The Debye temperature of ZnTe (zinc blende) is to be brought to 216.54 K, within 3.00 K, by choosing the share of Zn replaced by Mg. Each run is a PBEsol calculation in Quantum ESPRESSO. Restrict the search to 0, 25, 50, 75 and 100 %, since these are the only settings at which runs can be carried out.

The first run, at 75 %, gives 189.59 K. This is too low, and one run does not show which way to go, so a second run is made at 100 %. It gives 182.74 K. Since the last step went the wrong way, 50 %, on the opposite side, is tried next, giving 197.86 K.

The last step went the right way but not far enough, so we go on to 25 %. It gives 209.45 K. A straight line through the two latest results meets the target near 10 %, so the next run is at 0 %: 224.78 K. The target of 216.54 K falls between the results for 0 % and 25 %, which are adjacent settings, yet neither result is within the tolerance. We therefore report the closest, 25 %, at 209.45 K. Linear interpolation between the two places the target at roughly 13 %.